For GaIn4Sb2P3 (R3m), the mean nearest-neighbour distance is to be brought to 2.568 Å within 0.003 Å by choosing the biaxial strain in the (11-20) plane. Runs use WC in SIESTA 5.4.2. Runs are possible only at -4.5, -3, -1.5 and 0 %.

A first run is made at 0 %. It gives 2.594 Å. The value so far is too high. Since stretching a crystal usually moves its atoms apart, the next setting is -3 %, on the side this points to. It gives 2.548 Å. On a linear estimate the target lies at about -1.7 %. The nearest setting that can be used is -1.5 %. It gives 2.570 Å. The result is within the tolerance. The search is complete after three runs.